# Adjusting the biaxial strain in the (001) plane to set the density of ZrCuHg2 (F-43m)

In this section, the biaxial strain in the (001) plane was sought at which the density of ZrCuHg2 (F-43m) reached 12.12 g/cm³ to within 0.01 g/cm³. The runs were made with r2SCAN in GPAW. Calculations could be performed at 0, +1, +2 and +3 %, and at these settings alone.

A first run was made at 0 %. It gave 12.29 g/cm³. Because stretching a crystal usually lowers its density, and the value up to this point was too high, +1 % was taken as the next setting. It yielded 12.26 g/cm³. The last step had gone the right way but not far enough, so the next run went further, to +2 %, and gave 12.20 g/cm³. A straight line through the last two runs reached the target at about +3.3 %. The nearest available setting was +3 %, which gave 12.12 g/cm³. This lay within the tolerance of the target, and the search ended there after four runs.